## Finding the biaxial strain in the (001) plane that gives Si2GeN4 (P2_1/m) a target minimum direct gap

At which biaxial strain in the (001) plane does the minimum direct gap of Si2GeN4 (P2_1/m) come to 3.745 eV, within 0.009 eV? To answer this, LDA calculations are run in CP2K at several settings. Before these calculations, the structures had been relaxed with a different method, PBE. Runs are available only at the following settings: -0.8, 0, +0.8 and +1.6 %.

At +1.6 %, the first calculation gives 3.566 eV.

With the first run at the edge of the available settings already too low, the search can only continue in one direction. It proceeds to 0 %, where the result is 3.694 eV.

A straight line through the last two runs reaches the target at about −0.64 %. The nearest available setting is −0.8 %, which gives 3.741 eV.

This result is within the tolerance, so the search ends here.